# Searching crystals of four elements for a target maximum zone-centre phonon frequency without LO shift

We seek a crystal among 14 crystals of four elements with a maximum zone-centre phonon frequency without LO shift of 675.6 cm⁻¹, within 20.0 cm⁻¹. The maximum zone-centre phonon frequency without LO shift is computed for one candidate at a time. The calculations use PBEsol in the unnamed code.

Each candidate's bulk modulus was calculated before. The values are listed here.

```
candidate   structure  bulk modulus (GPa)
VMo2SiC4         P3m1               211.6
Ba2ZrSnO6      P4/mmm               157.7
AlIn2Sb2P        P3m1                52.0
Sr2VReO6        Fm-3m               196.4
MgZnGe2O6          R3               177.3
TiTaVC3          Imm2               308.5
RbKBi2F8         P2/m                47.1
In2Cu2SnSb      P-4m2                72.2
Ge6Te2Se3S         Cm                46.5
ZrAlWC         P6_3mc               174.7
BeCdHgSe3        P3m1                55.5
Ti2VMoSi4        Pmm2               169.3
Ti2TaNbRu4     P4/mmm               249.5
TiAlNiAg         P4mm               136.1
```

For crystals of four elements, bulk moduli and maximum zone-centre phonon frequencies without LO shift mostly rise together in earlier results. So a higher bulk modulus points to a higher maximum zone-centre phonon frequency without LO shift. The choice follows this rule.

The search begins with Ge6Te2Se3S. It gives 236.8 cm⁻¹. The result lies below the target. So we move to a higher bulk modulus. Sr2VReO6, with 196.4 GPa, gives 733.9 cm⁻¹. The last two results define a straight line. It reaches the target at a bulk modulus of roughly 178.8 GPa. The nearest candidate left is MgZnGe2O6, at 177.3 GPa, which gives 680.3 cm⁻¹. This matches the target of 675.6 cm⁻¹. The crystal sought is found after three runs.